Finding the biaxial strain in the (0001) plane for a set density in SiC (R3m)

Here, PBEsol calculations in VASP locate the biaxial strain in the (0001) plane that gives SiC (R3m) a density of 3.19 g/cm³ to within 0.01 g/cm³. Only the settings -1, -0.5, 0, +0.5 and +1 % are available for this search.

The search begins at 0 %, which yields 3.22 g/cm³.

The value so far is too high. Since stretching a crystal usually lowers its density, the search moves to +0.5 %, which gives 3.19 g/cm³.

The value falls within the tolerance of the target, which ends the search.